Searching crystals that contain titanium for a chosen density of states near the Fermi level

In this example we search among 11 crystals that contain titanium. The goal is a density of states near the Fermi level of 0.562 states/eV per atom, within 0.020 states/eV per atom. We run PBEsol calculations in SIESTA 5.4.2, one candidate after another.

Here is a table of the mean nearest-neighbour distance for all candidates. The values come from earlier calculations.

| candidate | structure | mean nearest-neighbour distance (Å) |
|---|---|---|
| TiTaMo2Si4 | Pmm2 | 2.558 |
| Ti3Pd3Si2Ge | P-62m | 2.510 |
| TiNbN | Pmn2_1 | 2.088 |
| TiGa | P4/mmm | 2.778 |
| TiVAl2 | P4/mmm | 2.713 |
| Zr2TiMoN2 | Amm2 | 2.110 |
| Ti2GaSi | P6_3/mmc | 2.529 |
| Hf2TiC3 | I4/mmm | 2.213 |
| Hf2Ti3N5 | R-3m | 2.159 |
| Ti3Al4 | I4/mmm | 2.762 |
| ZrTi3Si2Ge2 | Pmmm | 2.640 |

Earlier results for crystals that contain titanium show a trend. Those with a larger mean nearest-neighbour distance mostly have a higher density of states near the Fermi level. We use this to guide our choice. We start with Hf2TiC3. The calculation gives 0.138 states/eV per atom. The value lies below the target. The next candidate should have a larger mean nearest-neighbour distance. TiGa has 2.778 Å, and it gives 0.695 states/eV per atom. By a straight line through the last two points, the target lies near 2.643 Å in mean nearest-neighbour distance. ZrTi3Si2Ge2 (2.640 Å) is nearest and gives 0.564 states/eV per atom. That is a match. The crystal meets the target of 0.562 states/eV per atom, and the search ends after three runs.